# The uniaxial stress of Fe3C (Pnma) as a function of strain along [001] under uniaxial stress

For Fe3C (Pnma), we seek the strain along [001] under uniaxial stress at which the uniaxial stress comes to 2.3 GPa within 0.3 GPa, using SevenNet-0 calculations in SevenNet. Calculations are available only at -2, -1, +1 and +2 %, so the answer must be chosen from these settings.

The first run, at +2 %, gives 3.3 GPa. Because more stretching needs more tensile stress, a value that is too high calls for a move to -1 %. That setting gives -1.7 GPa.

A linear estimate from the last two results puts the target at about +1.4 %, so the run is made at +1 %, the closest setting available, and gives 1.7 GPa. Neither +1 % nor +2 % reaches 2.3 GPa within the tolerance, although their results enclose it and the two settings are neighbours. The better of them is +1 %, giving 1.7 GPa. A straight line between their results meets the target at about +1.4 %.